## Searching crystals of three elements for one with the wanted density

I went looking among 13 crystals of three elements for one with a density of 5.49 g/cm³ (tolerance 0.10 g/cm³), running UPET with PET-OMat-S+D3(BJ) on one candidate after another.

The mean atomic mass is already known for every candidate, and I list it below.

| candidate | structure | mean atomic mass (u) |
|---|---|---|
| InCuO2 | R-3m | 52.6 |
| AlGaBi2 | P-4m2 | 128.7 |
| Hg2SeS | Cc | 128.1 |
| Al3InAs4 | Amm2 | 61.9 |
| ScCuS2 | P3m1 | 43.2 |
| AlIn3Se4 | P1 | 85.9 |
| ZnPbTe2 | P-6m2 | 131.9 |
| ZnGeN2 | R3m | 41.5 |
| Al5As4P | Cm | 46.6 |
| YNbO4 | P2/c | 41.0 |
| Ca3MnO4 | C2/m | 29.9 |
| Al3BN4 | Cmc2_1 | 18.5 |
| NaInS2 | R-3m | 50.5 |

From what we already know about crystals of three elements, a higher density usually comes with a higher mean atomic mass. That guided the next pick.

I started with Ca3MnO4, whose density came out at 3.80 g/cm³. That was too low. I tried AlIn3Se4 next, with a mean atomic mass of 85.9 u, which is higher, and found 5.58 g/cm³. The calculation for AlIn3Se4 gives 5.58 g/cm³, which meets the target. That was after two runs.